Sought: one of 10 crystals that contain sulfur with a formation energy of -1.0104 eV/atom, within 0.0400 eV/atom. Candidates are calculated one at a time with r2SCAN in VASP.

For all candidates the mean atomic mass is known and listed below.

\begin{tabular}{lr}
\hline
candidate & mean atomic mass (u) \\
\hline
NaSbS2 (C2/c) & 52.2 \\
Y4S3O3 (P2/m) & 50.0 \\
Mg4Ga2Ag2Se7S (Pm) & 64.8 \\
Cu4Hg2GeSnS8 (Amm2) & 68.9 \\
TlCu4S3 (P4/mmm) & 69.3 \\
Ga2SiS (I-42d) & 49.9 \\
Pb4Te3S (C2/m) & 155.5 \\
HgSnPbS3 (P3m1) & 103.8 \\
Na4Mg2SeS3 (P1) & 31.6 \\
SrAg2SnS4 (C2/m) & 68.8 \\
\hline
\end{tabular}

For crystals that contain sulfur, earlier results link a higher mean atomic mass to a higher formation energy in most cases. The choice follows this rule.

The first candidate is SrAg2SnS4, with a formation energy of -0.7736 eV/atom.

Too high. Next is a crystal with a lower mean atomic mass: Mg4Ga2Ag2Se7S, at 64.8 u. It gives -1.0189 eV/atom.

This is within the tolerance, and the search stops at this crystal after two runs.